Finding the share of Ni replaced by Pd that gives CoNi3Si8 (Pmmm) a chosen volume per atom

For CoNi3Si8 (Pmmm), we look for the share of Ni replaced by Pd at which the volume per atom comes to 13.5 Å³, within 0.1 Å³. Each run is a calculation with r2SCAN in VASP. Calculations are available only at the following settings: 0, 33.3, 66.7 and 100 %.

Our starting point is 0 %, which gives 12.7 Å³. Since the first run already sat at one end of the range of settings and its value was too low, the remaining candidates all lie on one side of it. Of these, 33.3 % comes next, and it gives 13.5 Å³. That is close enough to 13.5 Å³, and the search stops after two runs.